**A wanted effective electron mass among crystals that contain magnesium**

The question is which of 12 crystals that contain magnesium comes within 0.03 mₑ of an effective electron mass of 0.13 mₑ. Calculations with PBE in VASP 6.6.1 check one candidate at a time. Each candidate already has a calculated band gap. The values are these:

| candidate | structure | band gap (eV) |
|---|---|---|
| Mg3Zn2CdTe6 | P3m1 | 1.069 |
| LiMgAlF6 | P-31c | 7.567 |
| Mg4ZnS5 | C2/m | 1.866 |
| LaYMgO4 | I4mm | 2.829 |
| Mg5PbTe5Se | P3m1 | 1.508 |
| BaSrCaMgGe2O8 | P3m1 | 3.620 |
| MgMnO2 | Cm | 0.373 |
| Li6MgO4 | P6_3mc | 4.341 |
| Mg2Al3InS8 | R-3m | 1.806 |
| MgSnO2 | Imma | 1.823 |
| MgHgS2 | P-4m2 | 1.078 |
| Mg2Ti3O8 | P6_3mc | 2.701 |

In crystals that contain magnesium, a larger band gap usually comes with a larger effective electron mass, according to earlier results. The search relies on this.

We start with MgSnO2. Its effective electron mass comes out as 0.30 mₑ. Since the value is too high, we choose MgHgS2, whose band gap is smaller at 1.078 eV. Its result is 0.15 mₑ. The value falls within the tolerance, which makes this the crystal the search looks for.